**Finding the biaxial strain in the (001) plane that gives Al3GaBi4 (P-43m) a prescribed volume per atom**

For Al3GaBi4 (P-43m), the volume per atom depends on the biaxial strain in the (001) plane. The aim is to find the setting that gives 31.80 Å³ within a tolerance of 0.03 Å³, and PBEsol calculations in GPAW 26.7.0 are used for this. Calculations can be carried out at the following settings only: -1, -0.5, 0, +0.5 and +1 %.

The search is begun at 0 %, where 31.93 Å³ is found. The next setting is fixed by the observation that stretching a crystal usually gives it more volume. As the present value is too high, the run is made at −1 %. It gives 31.64 Å³. A straight line through the last two runs reaches the target at about −0.45 %. The nearest available setting is −0.5 %, which gives 31.80 Å³. Since this lies within the tolerance, no further run is needed.

The table below lists the runs described above, in the order in which they were performed.

```
strain (%),volume per atom (Å³)
0,31.93
-1,31.64
-0.5,31.80
```